Here we search 9 crystals that contain nitrogen for a band gap of 1.1 eV, allowing 0.1 eV either way. Every calculation is an N12 run in VASP, made for one candidate before moving on. Before these calculations were made, each structure was relaxed using r2SCAN. Each candidate's mean atomic mass is available in advance, and the values are set out below.

\begin{tabular}{lr}
\hline
candidate & mean atomic mass (u) \\
\hline
MgGa2SiN4 (I-42m) & 31.0 \\
MgZnW2N4 (Imm2) & 64.2 \\
Ta2N (P-31m) & 125.3 \\
Mg3ZnW4N8 (C2/m) & 61.6 \\
MgWN2 (P6\_3/mmc) & 59.0 \\
Y2C3N6 (C2/m) & 27.1 \\
ZnWN2 (P6\_3/mmc) & 69.3 \\
MgZn3W4N8 (C2/m) & 66.7 \\
Ti2N (rutile) & 36.6 \\
\hline
\end{tabular}

Earlier results for crystals that contain nitrogen show that those with a higher mean atomic mass mostly have a smaller band gap. We use this to guide the choice.

1. Take MgZnW2N4 first. Its calculated band gap is 0.5 eV.
2. The result is below the target. The next candidate should have a lower mean atomic mass, and MgWN2, at 59.0 u, gives 1.1 eV.

That matches the target of 1.1 eV, so this crystal is the one sought.